Looking for the pressure that gives CaMgCuO3 (Imm2) a lattice parameter c of 11.516 Å (within 0.009 Å). Using PBEsol in Quantum ESPRESSO 7.5. The available settings are 0, 4, 8 and 12 GPa. Nothing in between can be run.

At 0 GPa the value is 11.578 Å. So far the value is too high. We know that pressure usually shortens the lattice parameters. That points to 8 GPa, which gives 11.451 Å. From a straight line through the last two results: about 3.9 GPa. Nearest setting, 4 GPa, gives 11.512 Å. This meets the target of 11.516 Å. Done after three runs.